At which pressure does the mean nearest-neighbour distance of MgZnCd2Te4 (Pm) come to 2.6189 Å, within 0.0050 Å? This question is addressed by PET-OMAD-S calculations performed with UPET. The settings considered here are limited to 0, 1.5, 3, 4.5 and 6 GPa.

An initial run at 0 GPa yields 2.7184 Å. The result to date is too high. It is established that pressure usually brings the atoms closer together, so the search continues with 1.5 GPa, for which a value of 2.6882 Å is obtained. The last two runs, joined by a straight line, indicate a setting of about 4.9 GPa. The nearest available choice is 4.5 GPa, returning 2.6393 Å. A linear estimate from the two latest runs gives approximately 5.8 GPa. Running at the nearest available setting, 6 GPa, yields 2.6209 Å. The result agrees with 2.6189 Å to within the tolerance, so the search ends here, after four runs in total.